# Finding the pressure at which Ge5Se3S2 (C2/m) reaches a target mean nearest-neighbour distance

At which pressure does the mean nearest-neighbour distance of Ge5Se3S2 (C2/m) reach 2.708 Å, within 0.001 Å? This question is answered by calculations with r2SCAN in VASP 6.6.1. The setup permits calculations at 0, 0.5, 1 and 1.5 GPa, and no other values can be chosen.

We begin at 0 GPa and obtain 2.725 Å. The value obtained so far is too high. Since pressure usually brings the atoms closer together, the next run uses 1 GPa, which gives 2.713 Å.

A linear estimate from the last two runs places the target near 1.42 GPa. We therefore run at 1.5 GPa, the closest setting available, and obtain 2.708 Å. This agrees with the target of 2.708 Å within the tolerance, which concludes the search after three runs.